Calculations with WC in SIESTA are used to find, among 13 crystals of space group R-3m, a crystal with a maximum zone-centre phonon frequency without LO shift of 331 cm⁻¹, within 10 cm⁻¹. The candidates are treated one at a time. The bulk modulus of each candidate is known from earlier calculations and is listed in the following table.

\begin{tabular}{lr}
\hline
candidate & bulk modulus (GPa) \\
\hline
ZnSnS2 & 79.25 \\
Sn2SeO3 & 74.60 \\
LuTeF & 65.66 \\
In2BrCl & 23.66 \\
Al2NiAg & 128.56 \\
Na4HgAs2 & 22.67 \\
LiSbSe2 & 46.22 \\
ZnPbS2 & 84.57 \\
Ta2Al3Co & 186.05 \\
Pb2SO & 81.46 \\
CoCu & 203.40 \\
CaPbF4 & 86.36 \\
TiCuO2 & 169.66 \\
\hline
\end{tabular}

As earlier results for crystals of space group R-3m show, those with a higher bulk modulus mostly have a higher maximum zone-centre phonon frequency without LO shift as well, and this relationship informs the order in which candidates are examined. For Ta2Al3Co, the first crystal considered, the maximum zone-centre phonon frequency without LO shift comes out as 563 cm⁻¹. The result is above the target, which points to a crystal with a lower bulk modulus. For CaPbF4, with a bulk modulus of 86.36 GPa, the value obtained is 331 cm⁻¹. The deviation from the target lies within the tolerance. This crystal is accordingly the one sought, found after two runs.